### Screening crystals of space group P4/nmm that contain germanium for a desired elastic constant C11

The question considered here is which of 11 crystals of space group P4/nmm that contain germanium reaches an elastic constant C11 of 190.14 GPa to within 6.00 GPa. Calculations in VASP with PBEsol address it, candidate by candidate.

Previous calculations have established the formation energy of each candidate. The table below presents these values.

| candidate | formation energy (eV/atom) |
|---|---|
| TaSiGe | −0.380 |
| NiIrGe | −0.186 |
| VSiGe | −0.361 |
| TiVGe | −0.631 |
| NiRuGe | −0.138 |
| ZrNiGe2 | −0.662 |
| WSiGe | −0.230 |
| MoSiGe | −0.412 |
| ZrPtGe2 | −0.711 |
| NiPtGe | −0.420 |
| ZrCoGe2 | −0.630 |

Earlier results for crystals of space group P4/nmm that contain germanium show that those with a higher formation energy mostly also have a higher elastic constant C11. This tendency guides the choice of candidates here. The calculation for NiIrGe, taken first, gives 277.22 GPa. This value is too high, so a crystal with a lower formation energy is considered next: NiPtGe, whose formation energy is −0.420 eV/atom. It gives 257.98 GPa. To lower the result, a candidate with a lower formation energy is selected, namely TiVGe (−0.631 eV/atom). It yields 188.49 GPa. The result matches the target of 190.14 GPa within the tolerance, so this crystal is identified as the one sought.